We seek, among 12 crystals that contain zinc, a crystal whose effective electron mass is 0.42 mₑ to within 0.01 mₑ. Each candidate is calculated in turn using LDA in CP2K 2026.2. The geometries used here come from an earlier relaxation with PBE.

Values of band gap for the candidates, known from earlier calculations, are given in the table.

```
candidate   structure  band gap (eV)
MgZn4Se4S         R3m           1.09
MgZn7O8           R3m           0.67
Ca2ZnCdO4          Pm           1.36
Mg5ZnSe6           R3           1.91
ZnF2           rutile           3.16
Sc2ZnO4        spinel           2.83
Zn3GaInO6         R3m           0.81
ZnSnO3            R32           0.78
Ca2Zn2CdO5        R3m           0.86
ZnO            P6_3mc           0.55
Mg2ZnTe2S        P3m1           0.35
Zn2As2O7         C2/m           1.60
```

In earlier results for crystals that contain zinc, crystals with a larger band gap mostly have a larger effective electron mass. This rule, which applies to crystals that contain zinc, directs the search.

The first run concerns Mg5ZnSe6 and gives 0.15 mₑ.

The result is below target, so a larger band gap is called for. ZnF2 has 3.16 eV and comes out at 0.42 mₑ.

This is the required crystal. The search took two runs.